Which of the crystals of space group P4/mmm has the minimum direct gap we want

Finding which of the 12 crystals of space group P4/mmm has a minimum direct gap of 3.071 eV, within 0.100 eV, meant calculating the candidates one after the other, which I did with PBE in VASP. The crystal structures themselves had been relaxed beforehand with r2SCAN.

The table below lists the mean atomic mass of each candidate, which was already known.

```
candidate  mean atomic mass (u)
SrTi2PbO6                 48.65
Zr3HfO8                   48.35
Sr2NbInO6                 47.90
RbKNb2O6                  40.64
Zr3TiO8                   37.46
Zr3SiO8                   35.81
Sr2ScNbO6                 40.91
SrZr2PbO6                 57.33
Ba2TiPbO6                 62.57
Sc3GaN4                   32.58
Ba2HfTiO6                 59.70
Sr2NbAlO6                 39.11
```

Earlier results for crystals of space group P4/mmm show that those with a higher mean atomic mass mostly have a larger minimum direct gap, and I used this to guide the choice.

I started with Zr3TiO8, whose minimum direct gap came out at 1.524 eV.

That is too low, so next I took a crystal with a higher mean atomic mass: SrZr2PbO6, whose mean atomic mass is 57.33 u. It gave 3.137 eV.

This time the result was 3.137 eV for SrZr2PbO6, close enough to 3.071 eV, and two runs had been enough.